The aim here is to find the strain along [010] under uniaxial stress at which the volume per atom of Mg2SnS4 (Pnma) comes to 22.074 Å³, within 0.020 Å³. Each step is a MACE-MPA-0 calculation run in MACE. Calculations are available only at -1.2, 0, +1.2 and +2.4 %, so the answer has to be one of these settings.

At 0 %, the starting point, the result is 22.202 Å³. Because stretching a crystal usually gives it more volume and the current value is too high, the search moves to -1.2 %. The result there is 22.069 Å³. Since this is within the tolerance of the target value, the search is complete after two runs. For the record, interpolating between the runs gives about -1.15 % as the setting for exactly 22.074 Å³.